Using VASP with PBE, several runs were made to find the biaxial strain in the (0001) plane at which Cs6Br4O (R-3c) has a minimum direct gap of 1.90 eV, allowing a difference of 0.01 eV. It should be kept in mind that runs are possible only at -1.6, -0.8, 0, +0.8 and +1.6 %.

A first run is made at 0 %, and it gives 1.85 eV.

This is too low, and one run alone does not show which way to go, so a second run is made at −1.6 %. It gives 1.90 eV. This result is close enough to the target of 1.90 eV, and the search stops after two runs.